Adjustment of strain along [001] under uniaxial stress for a prescribed density of Ti2WSnS8 (C2/m)

Sought: the strain along [001] under uniaxial stress that gives Ti2WSnS8 (C2/m) a density of 4.188 g/cm³, within 0.005 g/cm³. All runs were made with PBE in GPAW 26.7.0. No settings other than -2, -1, 0, +1 and +2 % were considered in the calculations.

The value obtained in the first run, at 0 %, is 4.238 g/cm³. The next run used +1 %, which gave 4.212 g/cm³. This setting was chosen on the side indicated by physics, since stretching a crystal usually lowers its density and the preceding value was too high. The target is estimated at about +1.9 % by a straight line through the two latest runs. The nearest setting that can be used is +2 %, and it gives 4.187 g/cm³. The target 4.188 g/cm³ is thereby reached within the tolerance, and no further runs were made.

For reference, all runs are collected below in the order in which they were performed.

| strain (%) | density (g/cm³) |
|---|---|
| 0 | 4.238 |
| 1 | 4.212 |
| 2 | 4.187 |